## Tuning the uniaxial stress of Pb4Te3Se (Pm-3m) by strain along [110] under uniaxial stress

We looked for the strain along [110] under uniaxial stress at which Pb4Te3Se (Pm-3m) has a uniaxial stress of 0.451 GPa, to within 0.100 GPa, using LDA in CP2K. The possible settings were -2, -1, +1 and +2 %, and runs were restricted to these.

A first run was made at -1 % and gave -0.518 GPa. Because more stretching needs more tensile stress and the last result was too low, the next setting followed directly: +2 %. Its run gave 1.086 GPa. Following a straight line through the last two points, the target should be reached near +0.8 %. We used +1 %, the nearest available setting, and obtained 0.517 GPa. That result met the target of 0.451 GPa, and no further runs were made.